**Picking one of the crystals that contain magnesium by its minimum direct gap**

The question was which of 12 crystals that contain magnesium had a minimum direct gap of 3.00 eV, within 0.10 eV. I calculated the minimum direct gap for one candidate at a time with HSE06 in VASP. The crystal structures had been relaxed with PBEsol before these calculations. Here is the mean atomic mass for each candidate, which was known beforehand.

```
candidate   structure  mean atomic mass (u)
SrMg2O3          Immm                    31
MgBeSe2          P3m1                    48
MgGeO3            R-3                    29
MgGaInO4          R3m                    39
MgZn4Se2S3        R3m                    54
BaMgZrTiO6      F-43m                    40
MgSc2O4           R3m                    25
Mg2Pt3O8       P6_3mc                    59
Mg5SeS4         I-4m2                    33
MgPbS2           P3m1                    74
MgCdTe2         P-4m2                    98
Mg2AsCl           R3m                    40
```

In earlier results for crystals that contain magnesium, the minimum direct gap was mostly smaller when the mean atomic mass was higher, which I used to pick the next candidate. I started with MgGeO3, which gave 5.91 eV. The result was above the target, so the next candidate needed a higher mean atomic mass. I chose MgPbS2 (74 u), which gave 2.30 eV. A straight line through the last two results put the target at a mean atomic mass of about 65 u. Of the crystals left, Mg2Pt3O8 came nearest (59 u), and it gave 2.95 eV. That matched the target of 3.00 eV within the tolerance, which made this crystal the answer.